The task is to find one of 10 crystals that contain indium whose estimated Vickers hardness is 2.17 GPa, within 0.10 GPa. The estimated Vickers hardness is obtained from calculations with SevenNet-l3i5 in SevenNet 0.13.0, made for a single candidate at a time. Earlier calculations provide the formation energy for every candidate, as collected below.

```
candidate,structure,formation energy (eV/atom)
Al3GaIn2Sb3As3,Cm,-0.23
AlGa4InP6,P3m1,-0.40
InAs,wurtzite,-0.24
Al2InAsP2,P3m1,-0.44
AlGaIn2Sb4,P-4m2,-0.13
InBSb2,R3m,0.42
Al2Ga2InSb5,C2,-0.14
GaIn3Sb2As2,R3m,-0.16
AlGa2In2As5,R3m,-0.31
AlGa2InSb3As,Cm,-0.17
```

Earlier results for crystals that contain indium show that those with a higher formation energy mostly have a lower estimated Vickers hardness. This guides the choice among the candidates.

A first calculation, for Al2InAsP2, gives 4.93 GPa. As the last result is too high, we move to AlGaIn2Sb4, whose formation energy is higher at −0.13 eV/atom, and obtain 2.23 GPa. The value lies within the tolerance, so this is the crystal the search was meant to find.